This section looks for the strain along [110] under uniaxial stress at which the uniaxial stress of Ca3SbN (Pm-3m) comes to -1.84 GPa (to within 0.30 GPa). The calculations use PBE in CP2K. Runs are possible at -2, -1, +1 and +2 % and at no other settings.

The search starts at -2 %. The result there is -2.46 GPa. The current value is too low. It is known that more stretching needs more tensile stress, so the appropriate next step is -1 %, for which the value is -1.20 GPa. No available setting meets the tolerance. The neighbouring settings -2 % and -1 % give results on either side of -1.84 GPa, and the closest is -2 %, at -2.46 GPa. Interpolating linearly between them, the target would be reached at roughly -1.5 %.